### Screening crystals that contain selenium by elastic constant C44

There are 10 crystals that contain selenium to choose from, and the aim is an elastic constant C44 of 46.68 GPa, within 1.00 GPa. Each candidate's elastic constant C44 is computed separately at the HSE06 level in VASP.

For each candidate the formation energy has been computed before, and the results are set out here.

\begin{tabular}{lr}
\hline
candidate & formation energy (eV/atom) \\
\hline
AlCuSe2 (I-42d) & -0.8230 \\
ZrSiSe4 (I4\_1/amd) & -0.8863 \\
Mg2AlAgSe4 (I-42m) & -1.1016 \\
Mg2InAgSe4 (I-42m) & -0.9865 \\
GaAgSe2 (I-42d) & -0.5855 \\
Ga2SiSe (I-42d) & -0.3073 \\
Cd2SeS (I-42d) & -0.7478 \\
Al4SeCN2 (I-42m) & -0.8309 \\
AlCd2AgSe4 (I-42m) & -0.7684 \\
Ca2InAgSe4 (I-42m) & -1.2279 \\
\hline
\end{tabular}

For crystals that contain selenium, previous results indicate that the elastic constant C44 tends to be higher when the formation energy is higher. This tendency informs which candidate is tried.

We begin with ZrSiSe4, which gives 37.85 GPa.

The next candidate, AlCuSe2, has a higher formation energy, namely −0.8230 eV/atom, since the last result was too low. Its value is 41.40 GPa.

On a linear estimate from the last two results, the target corresponds to a formation energy of roughly −0.7289 eV/atom. The closest remaining candidate is Cd2SeS, at −0.7478 eV/atom, which yields 25.55 GPa.

Contrary to the rule of thumb, Cd2SeS has moved away from the target, and so the formation energy cannot be the only factor. We carry on with the remaining candidates. Being too low, the result points towards a higher formation energy. The choice falls on GaAgSe2 (−0.5855 eV/atom), which gives 25.53 GPa.

Against expectation, GaAgSe2 lies further from the target than before, which shows that the formation energy alone does not decide the outcome. We proceed with the search. To raise the result, a candidate with a higher formation energy is needed, and Ga2SiSe (−0.3073 eV/atom) is calculated next, giving 47.13 GPa.

The target of 46.68 GPa is matched to within the tolerance, and the search among the crystals stops here.